Which of these 15 crystals of space group R3m comes to a band gap of 0.964 eV, within 0.200 eV? Each is calculated in turn with HSE06@PBE using GPAW. All structures were taken after a relaxation with PBE. For every candidate, the mean atomic mass is known in advance:

```
candidate    mean atomic mass (u)
SnSeS                          77
AgNO3                          34
Zr2SiGeO8                      34
Cs2PtI3Cl3                    105
CsKPtBr3Cl3                    79
MgPbTeSe                      110
SiGeSn2O8                      39
HfZnP2                         76
MgCdTeS                        74
CaSnS3                         51
Mg2PBr                         40
AlAsO3                         30
HfPbO3                         87
SrCaNCl                        44
K2TaNbO6                       45
```

Previous work on crystals of space group R3m shows that their mean atomic masses and band gaps mostly move in opposite directions, which guides the selection.

1. First comes Mg2PBr, whose band gap is 1.200 eV.
2. The result is above the target. We turn to SrCaNCl, whose mean atomic mass is higher at 44 u, and obtain 3.384 eV.
3. Against the rule of thumb, SrCaNCl lies further from the target. Other factors than the mean atomic mass play a part, and we go on. To lower the result, we choose CsKPtBr3Cl3, whose mean atomic mass of 79 u is higher. The calculation gives 2.751 eV.
4. Since the value exceeds the target, MgPbTeSe follows, with a higher mean atomic mass of 110 u. It yields 0.950 eV.

This result lies within the tolerance, which identifies the crystal being searched for.